The task is to find which of 12 crystals of space group P4/nbm has a volume per atom of 13.80 Å³, within 0.70 Å³. The volume per atom is calculated for one candidate at a time with MACE-MPA-0 in MACE. The following table lists the candidates with their mean atomic masses, which are known beforehand.

```
candidate  mean atomic mass (u)
LaAl2BiO6                  49.8
LaIn6                     118.3
ZrHfSe4                    97.6
BaSrHf2O6                  67.8
CsErSe4                   102.7
AuBi4                     206.6
YNbO4                      41.0
GeCO4                      24.8
LaSi6                      43.9
ZrTiO4                     33.8
BiVO4                      54.0
SrHf2PbO6                  74.8
```

Earlier results show that volumes per atom of crystals of space group P4/nbm mostly rise with their mean atomic masses. The choice of candidates follows this.

Starting with ZrTiO4, the result is 10.94 Å³.

Too low. Moving to a higher mean atomic mass, the next run is LaAl2BiO6 (mean atomic mass 49.8 u), with a result of 11.18 Å³.

Since the value is below the target, BaSrHf2O6 is chosen next for its higher mean atomic mass of 67.8 u. It yields 14.44 Å³.

The result matches the target, which identifies this crystal as the one sought and ends the search.